The aim is to find the strain along [001] under uniaxial stress at which B4SbAsP2 (Pmm2) has a maximum zone-centre phonon frequency without LO shift of 737 cm⁻¹, to within 1 cm⁻¹. I use GFN1-xTB in tblite 0.8.0. Runs are available at -1, 0, +1 and +2 % and at no other settings.

My first run is at 0 %. It gives 743 cm⁻¹. Too high so far. I probe -1 % to see which way the value moves, and obtain 749 cm⁻¹. Fitting a straight line to the last two runs, I expect the target near +1.0 %. The run at +1 %, the nearest option, gives 737 cm⁻¹. This result lies within the tolerance of the target, and I stop after three runs.

Below are the runs described above, listed from first to last.

\begin{tabular}{lr}
\hline
strain (\%) & max. phonon at Γ, no LO shift (cm⁻¹) \\
\hline
0 & 743 \\
-1 & 749 \\
1 & 737 \\
\hline
\end{tabular}